## Finding a crystal with a chosen maximum zone-centre phonon frequency without LO shift among crystals of two elements

Using PET-OMAD-S calculations in UPET 0.3.1, one crystal at a time, we look among 11 crystals of two elements for a maximum zone-centre phonon frequency without LO shift of 188 cm⁻¹, within 10 cm⁻¹.

For each candidate, the mean nearest-neighbour distance has been calculated before, and we gather these values in the table below.

| candidate | structure | mean nearest-neighbour distance (Å) |
|---|---|---|
| Mg3In2 | R-3m | 3.019 |
| Li3Au | Fm-3m | 2.691 |
| SiO2 | rutile | 1.766 |
| AgAu6 | C2/m | 2.868 |
| Nb3Os | Pm-3n | 2.634 |
| CaI2 | Pnnm | 3.085 |
| YP | rock salt | 2.801 |
| Si7Ge | Amm2 | 2.356 |
| Ti5Nb | Pmm2 | 2.678 |
| BeTe | wurtzite | 2.429 |
| Rb2S | antifluorite | 3.323 |

For crystals of two elements, earlier results indicate that mean nearest-neighbour distance and maximum zone-centre phonon frequency without LO shift mostly run against each other. A larger mean nearest-neighbour distance tends to mean a smaller value of maximum zone-centre phonon frequency without LO shift, and we let this steer the search. We start with SiO2, for which the calculation gives 911 cm⁻¹. Since the result is too high, we choose CaI2, whose mean nearest-neighbour distance of 3.085 Å is larger. The calculation gives 185 cm⁻¹. This crystal is therefore the one we were looking for.